# Looking through crystals of space group I4mm for the right Fermi velocity

To find which of 11 crystals of space group I4mm has a Fermi velocity within 0.300 ×10⁵ m/s of 3.779 ×10⁵ m/s, I calculated the candidates in turn with r2SCAN, using VASP. Before these calculations I had relaxed the crystal structures with PBE. These are the candidates, each with its known mean atomic mass:

| candidate | mean atomic mass (u) |
|---|---|
| AlCoAg | 64.6 |
| MnFeCo | 56.6 |
| SnP | 74.8 |
| CuSnO2 | 53.6 |
| FeCoPt | 103.3 |
| NiCuRu | 74.4 |
| TaSiGe | 93.9 |
| AlCuAg | 66.1 |
| AlCoCu | 49.8 |
| AlNiAg | 64.5 |
| CoNiCu | 60.4 |

The choice was guided by earlier results on crystals of space group I4mm: those with a higher mean atomic mass mostly also have a higher Fermi velocity.

1. For AlCoAg, my first calculation, I got 4.696 ×10⁵ m/s.
2. That was too high. I tried CoNiCu next, with a mean atomic mass of 60.4 u, which is lower, and found 3.717 ×10⁵ m/s.

So this one fits, and I did not need to look further.